We have 10 crystals that contain tellurium and want one whose mean nearest-neighbour distance is 2.34 Å, give or take 0.02 Å. The mean nearest-neighbour distance is calculated with PBE in VASP 6.6.1, one candidate at a time.

Below is the mean atomic mass for every candidate, known before the search starts.

| candidate | structure | mean atomic mass (u) |
|---|---|---|
| HgCdTe2 | P6_3mc | 142 |
| Cs2Te | antifluorite | 131 |
| GaAuTe2 | I4_1/amd | 130 |
| Ge4BiSb3Te10 | Pm | 119 |
| Zn5Pb2Te6S | R3m | 110 |
| Ge2As2Te4S | Cm | 93 |
| ZnCdHg4Te4S2 | P3m1 | 130 |
| Zn3CdTe2O2 | P-4m2 | 74 |
| Ta4FeTe4Se4 | F-43m | 124 |
| MgPb4Te2Se3 | R3m | 135 |

Earlier results for crystals that contain tellurium show that those with a higher mean atomic mass mostly have a larger mean nearest-neighbour distance. We use this to guide the choice.

The first candidate is GaAuTe2, and it gives 2.91 Å. The result is above the target, so the next pick has a lower mean atomic mass. That is Zn5Pb2Te6S, with 110 u, and it gives 2.70 Å. The straight line through the last two results reaches the target at a mean atomic mass of about 76 u, so Zn3CdTe2O2, with 74 u, is next. It comes out at 2.33 Å. That matches the target of 2.34 Å, so this crystal is our answer and the search is done.